**Finding the pressure at which TaNb3N4 (R-3m) reaches a given lattice parameter a**

We wish to determine the pressure for which TaNb3N4 (R-3m) has a lattice parameter a of 3.0864 Å, allowing a tolerance of 0.0007 Å. Each trial is a calculation with PBEsol, carried out in the unnamed code. The admissible settings for a run are 0, 1.5, 3 and 4.5 GPa. No other values can be treated.

The calculation at 0 GPa, our starting point, gives 3.0903 Å. We know from physics that pressure usually shortens the lattice parameters. With the present value too high, the appropriate next setting is 1.5 GPa, and the calculation there gives 3.0860 Å. This value is close enough to 3.0864 Å, and the search is complete after two runs. Interpolated between the runs, the setting for exactly 3.0864 Å is about 1.36 GPa.